Using MACE-MPA-0 in MACE 0.3.16, we search for the biaxial strain in the (001) plane that brings the volume per atom of Zr3HfTi2N6 (Amm2) to 11.285 Å³, accepting any result within 0.050 Å³. The setup allows runs at -3, -1.5, 0, +1.5 and +3 % only, and nothing in between.

The first run, at 0 %, gives 11.415 Å³. Our current value was too high. Physics helps here: stretching a crystal usually gives it more volume. That fixes the side of the next setting, -1.5 %, and the run there gave 11.187 Å³. The target of 11.285 Å³ lies between the results for -1.5 % and 0 %, which are neighbouring settings, but neither result falls within the tolerance. The closest is -1.5 %, at 11.187 Å³. A straight line between the two results reaches the target at about -0.9 %.